The aim was a mean nearest-neighbour distance of 2.473 Å for FeCoNi (I4mm), with a tolerance of 0.003 Å, reached by varying the pressure. All runs were done in MACE 0.3.16 at the MACE-MPA-0 level. Runs were available for 0, 4, 8, 12 and 16 GPa, and only for these.

The search began at 0 GPa, which gave 2.490 Å. The value so far was too high. Because pressure usually brings the atoms closer together, the next run used 4 GPa, which gave 2.474 Å. With this the target of 2.473 Å was met within the tolerance, and the search stopped.